### Screening crystals of three elements for a chosen value of refractive index at 589 nm with excitons

Among 11 crystals of three elements, I searched for one with a refractive index at 589 nm with excitons of 1.675, to within 0.050, calculating candidates one by one with G0W0+BSE in VASP. The crystal structures were relaxed beforehand with PBEsol, not with the method used here.

The candidates and their mean atomic masses, which are already known:

| candidate | structure | mean atomic mass (u) |
|---|---|---|
| Ca2MgSe3 | Immm | 57 |
| TaCu3S4 | P-43m | 62 |
| NbTlF8 | Amm2 | 45 |
| NbAlF8 | Amm2 | 27 |
| NbCu3S4 | P-43m | 51 |
| Si3Ge3N8 | R3 | 30 |
| Si3SnO8 | Cmmm | 28 |
| Ca2MgO3 | Immm | 25 |
| Mg2GeO4 | spinel | 26 |
| ScNbF8 | Amm2 | 29 |
| NbGaF8 | Cmmm | 31 |

In earlier results for crystals of three elements, the mean atomic mass and the refractive index at 589 nm with excitons mostly rise together, with a higher mean atomic mass usually meaning a higher refractive index at 589 nm with excitons. This guides my choice.

My first calculation is for Si3Ge3N8. The result is 2.247. The result is too high. Next is Mg2GeO4, whose mean atomic mass is lower at 26 u, and it gives 1.720. That matches the target of 1.675, so the search ends here after two runs.